Sought is the share of Ti replaced by Zr at which TiN (rock salt) has a Debye temperature of 657.44 K, within 10.00 K. Calculations with PET-OMAD-S in UPET are used. Calculations can be carried out only at 0, 25, 50, 75 and 100 %.

A first run is made at 25 %, giving 759.63 K. This is too high, and the direction is not yet known, so a second run is made at 50 %. It gives 710.63 K.

A straight line through the last two runs reaches the target at about 77 %. The nearest available setting is 75 %, which gives 651.37 K. This result lies within the tolerance of the target value, so no further runs were made.